**Tuning the effective electron mass of KInP2S7 (C2) by pressure**

For KInP2S7 (C2), we want the pressure at which its effective electron mass equals 1.137 mₑ within 0.010 mₑ. Runs with PBEsol in the unnamed code settle this. Only the settings 0, 0.5, 1 and 2 GPa were available for the calculations.

We start at 0 GPa, which gives 1.291 mₑ. Because the starting setting was already at the edge of the range, a result that is too high leaves the search with only one direction to move in. Trying 1 GPa next gives 1.136 mₑ.

That is close enough to the target of 1.137 mₑ, and the search stops after two runs. Between the runs, an interpolation gives about 0.994 GPa for exactly 1.137 mₑ.